# Finding the pressure that gives ZrHfSnO6 (P3m1) a set band gap

We calculate the band gap of ZrHfSnO6 (P3m1) with PBEsol in GPAW at several values of the pressure until it equals 2.824 eV within 0.030 eV. The geometries come from an earlier relaxation with PBE. Only the settings 0, 5, 10 and 15 GPa are available for runs.

Start at 15 GPa, which gives 3.002 eV. Since the first run, at an end setting, already gave a value that is too high, only one side is left. Next: 5 GPa, giving 2.618 eV.

The last two runs, joined by a straight line, point to about 10.4 GPa. At 10 GPa, the closest available, the result is 2.818 eV. This is within the tolerance of the target, so the search ends.

The table lists every run above in order of execution.

| pressure (GPa) | band gap (eV) |
|---|---|
| 15 | 3.002 |
| 5 | 2.618 |
| 10 | 2.818 |